# On the share of Sb replaced by As at which GaAlSb2 (P3m1) attains a set lattice parameter a

The search concerns GaAlSb2 (P3m1): which share of Sb replaced by As gives a lattice parameter a of 4.08 Å, within 0.02 Å? It is carried out with PBEsol in ABINIT. No settings other than 0, 25, 50, 75 and 100 % are available for runs.

The first run is made at 0 %. Result: 4.33 Å. An extreme setting was used first and produced a result above the target. Only one side of the range is left to search. 50 % gave 4.16 Å. The last two runs, joined by a straight line, point to about 74 %. At 75 %, the nearest available, 4.08 Å is obtained. This result lies within the tolerance, so no further runs are needed. Total: three runs.